AgBr (zinc blende): finding the share of Ag replaced by Cu that gives the wanted volume per atom

Using GFN1-xTB in tblite, I searched for the share of Ag replaced by Cu at which AgBr (zinc blende) has a volume per atom of 28.0 Å³, to within 0.4 Å³. The available runs cover 0, 25, 50, 75 and 100 % and nothing in between.

The run at 75 % comes out at 26.1 Å³.

The value is too low. With a single run I cannot tell the direction, so I make a second run at 25 %, which gives 29.6 Å³.

The linear estimate from the last two points is 48 %. I take 50 % as the nearest available setting. It gives 27.8 Å³.

That is within the tolerance, so I ended the search here after three runs.